I searched 10 crystals of space group I-42m for a shear modulus of 112.46 GPa, with a tolerance of 0.40 GPa, calculating one candidate at a time with PET-MAD-S 1.6 in UPET 0.3.1.

The table below lists the volume per atom of every candidate, as known from earlier calculations.

```
candidate     volume per atom (Å³)
Cu2AgSbS4                     20.9
Ca2InAgSe4                    31.6
NbV8MoSi6                     13.5
ZrZnCu2Se4                    23.0
In2Ag7Au5Sn2                  18.7
BeAg2PbS4                     22.0
In4GeSb2Se                    32.2
TiZnCu2S4                     18.8
LiMg2GaS4                     21.5
GaInTl2Se4                    27.8
```

Earlier results for crystals of space group I-42m suggest that the shear modulus is mostly lower when the volume per atom is larger. That guided my choice.

The first candidate is Cu2AgSbS4, and its shear modulus comes out as 22.00 GPa. That is too low. The next candidate has a smaller volume per atom. It is NbV8MoSi6, at 13.5 Å³, and it gives 112.63 GPa. This is the one, and the search ends here.